The question considered here is which of 14 point defects in crystals that contain gallium has a defect formation energy of 6.34 eV, within 0.30 eV. The defect formation energy is calculated for one candidate at a time with PBE in Quantum ESPRESSO 7.5. Previous calculations have established the maximum shift of a host atom of all candidates. The values are collected in the table that follows.

```
candidate   crystal structure                                                                          defect  max. shift of a host atom (Å)
GaN                  wurtzite      N interstitial, +3.6% biaxial strain in the (0001) plane, cell of 37 atoms                          0.580
Ga5InN6                  P3m1                                       N vacancy (site 1 of 6), cell of 35 atoms                          0.093
Al2GaAs2P                P3m1                                               Cu interstitial, cell of 25 atoms                          0.117
GaCuO2               P6_3/mmc            Ga vacancy, −1% biaxial strain in the (0001) plane, cell of 31 atoms                          0.142
AlGa2InO6                  Cm                                      Ga vacancy (site 2 of 2), cell of 29 atoms                          0.243
GaInAsP                   R3m  As-on-In antisite, −0.75% biaxial strain in the (0001) plane, cell of 28 atoms                          0.109
AlGa2As2P               I-4m2       Al-on-P antisite, +2% biaxial strain in the (001) plane, cell of 30 atoms                          0.171
Al2GaInN4                  Cm                                               Ga interstitial, cell of 33 atoms                          1.621
GaPb3                P6_3/mmc                                                    Ga vacancy, cell of 23 atoms                          0.066
Al2GaInO6                  R3                               In-on-Al antisite (site 2 of 2), cell of 40 atoms                          0.229
GaInO3                    R-3                                             In-on-Ga antisite, cell of 40 atoms                          0.150
GaAlN2                   P3m1                                             Al-on-Ga antisite, cell of 36 atoms                          0.060
Al3Ga2InN6               P3m1                                      Al vacancy (site 2 of 3), cell of 35 atoms                          0.385
GaAlP2                  P-4m2                                                H interstitial, cell of 33 atoms                          0.459
```

The choice follows a trend seen in earlier results for point defects in crystals that contain gallium, in which a larger maximum shift of a host atom mostly goes with a higher defect formation energy.

The first calculation concerns the As-on-In antisite in GaInAsP, and the result is 1.60 eV. Being too low, this result points to a crystal with a larger maximum shift of a host atom. The choice falls on the N interstitial in GaN (0.580 Å), which yields 3.67 eV. The value lies below the target. The search therefore turns to the Ga interstitial in Al2GaInN4, whose maximum shift of a host atom of 1.621 Å is larger, and obtains 6.39 eV. The search thus ends with this crystal, whose value matches the target of 6.34 eV within the tolerance.